Band gap across crystals of two elements: looking for a match

I am searching 10 crystals of two elements for a band gap of 8.9 eV, within 0.3 eV, calculating one candidate at a time with G0W0@PBE in VASP. All geometries come from an earlier relaxation with LDA.

For each candidate I already have the mean atomic mass:

| candidate | structure | mean atomic mass (u) |
|---|---|---|
| BSb | zinc blende | 66.3 |
| KCl | CsCl type | 37.3 |
| CdTe | wurtzite | 120.0 |
| Ga2S3 | Imm2 | 47.1 |
| GeTe | R3m | 100.1 |
| SiO2 | P3_121 | 20.0 |
| SrO | zinc blende | 51.8 |
| SiO2 | rutile | 20.0 |
| BaSe | rock salt | 108.2 |
| MgO | zinc blende | 20.2 |

For crystals of two elements, earlier results suggest that when the mean atomic mass is higher, the band gap is mostly smaller. That guides my next pick.

I started with CdTe and got 1.6 eV. Below target. Next candidate: KCl, mean atomic mass 37.3 u, which is lower. It gives 8.2 eV. A straight line through the last two results puts the target at a mean atomic mass of about 28.5 u. Among those left, MgO comes nearest (20.2 u), and it gives 6.0 eV. Against the rule of thumb, MgO took the result further from the target, which shows the mean atomic mass is not all that matters. To bring the value up I chose SiO2 (P3_121), whose mean atomic mass of 20.0 u is lower. Its result is 9.0 eV. Close enough to 8.9 eV. This is the one.